# Screening crystals that contain hydrogen for a target density

This search looks for a crystal with a density of 4.1 g/cm³, within 0.2 g/cm³, among 13 crystals that contain hydrogen. Each candidate is calculated separately with PBEsol as implemented in Quantum ESPRESSO.

Known values of the mean atomic mass are available for all candidates and are given in the following table.

| candidate | structure | mean atomic mass (u) |
|---|---|---|
| LiTa2HO6 | R3 | 46.58 |
| V2AgHO6 | R3 | 30.68 |
| Rb3KH4 | Pm-3m | 37.44 |
| ZnBe2H6 | C222 | 9.94 |
| KAuH2O2 | Pm | 45.01 |
| ZrTi3H8 | I4/mmm | 20.24 |
| Cs2MnH6 | Fm-3m | 36.31 |
| CdH2 | rutile | 38.14 |
| La4HN3F2 | Pm | 63.67 |
| Cs3KH4 | Pm-3m | 55.23 |
| CaH12Cl2O6 | P321 | 10.43 |
| Ni2HN | P-4m2 | 33.10 |
| Tl4NiPtH4 | P4/mmm | 107.53 |

Within crystals that contain hydrogen, earlier results associate a higher mean atomic mass mostly with a higher density, which guides the choice. Starting with KAuH2O2, the calculated density is 5.8 g/cm³. The result is too high. The next candidate therefore has a lower mean atomic mass: V2AgHO6, at 30.68 u, which gives 4.9 g/cm³. A straight line through the last two results places the target at a mean atomic mass of about 17.94 u. Of the remaining candidates, ZrTi3H8 comes closest, at 20.24 u, and gives 4.5 g/cm³. Since the value exceeds the target, the search moves to a lower mean atomic mass and takes CaH12Cl2O6 (10.43 u). Its result is 1.8 g/cm³. The search ends without a match. Given the results so far and the rule that guided the search, the wanted crystal should have a mean atomic mass between 10.43 u and 20.24 u, yet none of the untried candidates falls in that interval. The closest result was that of ZrTi3H8, at 4.5 g/cm³.